This entry seeks, among 9 crystals that contain nitrogen, one with an effective electron mass of 0.124 mₑ, within 0.008 mₑ. The effective electron mass is calculated for one candidate at a time with PBE in GPAW.

Earlier calculations give the band gap of each candidate, as listed below.

| candidate | band gap (eV) |
|---|---|
| Al3InN4 (Pm) | 2.0 |
| AlB2N3 (I-4m2) | 3.2 |
| Zr3Hf3N8 (Imm2) | 0.8 |
| Ge3Sn3N8 (C2) | 0.4 |
| YAl2In3N6 (Cm) | 0.9 |
| Sc2Al3In3N8 (Cmm2) | 1.6 |
| Zn2SiSnN4 (Pc) | 1.2 |
| Ge2SnN4 (Imma) | 0.5 |
| ZnSiN2 (Pna2_1) | 3.2 |

Within crystals that contain nitrogen, earlier results link a larger band gap to a larger effective electron mass in most cases, which guides the choice of candidates.

Starting with YAl2In3N6 gives 0.162 mₑ. With the result too high, Ge3Sn3N8 is chosen for its smaller band gap of 0.4 eV. It returns 0.110 mₑ. From a linear estimate the target lies near a band gap of 0.5 eV. Among the candidates left, Ge2SnN4 at 0.5 eV is closest. It returns 0.125 mₑ. The answer is Ge2SnN4, whose result of 0.125 mₑ meets the target after three runs.